A worked search: transverse speed of sound across crystals that contain indium

The task is to find which of 12 crystals that contain indium has a transverse speed of sound of 1.91 km/s, within 0.10 km/s. We shall calculate the transverse speed of sound with PET-OMat-S in UPET, taking one candidate after another. The table below lists the mean nearest-neighbour distance of each candidate, taken from earlier calculations.

| candidate | mean nearest-neighbour distance (Å) |
|---|---|
| InB5P6 (Cm) | 2.01 |
| In2NiAg (Heusler) | 2.86 |
| Y6ScInN8 (C2/m) | 2.39 |
| In2Cu9Sn (P-3m1) | 2.72 |
| Ga4InSb4P (R3m) | 2.65 |
| ScAlGa4In2As8 (Pm) | 2.52 |
| GaInCdSiAs4 (I-4) | 2.48 |
| AlGa2InSb4 (Pmm2) | 2.72 |
| GaIn4Sb2As3 (Cm) | 2.65 |
| Al2InB3SbAs5 (Cm) | 2.23 |
| AlInAsP (P3m1) | 2.46 |
| In2CoAuSn6 (C2) | 2.72 |

A helpful pattern from earlier results on crystals that contain indium is that a larger mean nearest-neighbour distance usually comes with a lower transverse speed of sound. We follow it when choosing. We begin with InB5P6, which gives a transverse speed of sound of 4.90 km/s. We are above the target, so we go to In2Cu9Sn, whose mean nearest-neighbour distance is larger at 2.72 Å. This gives 1.89 km/s. This is close enough, so this crystal is our answer after two runs.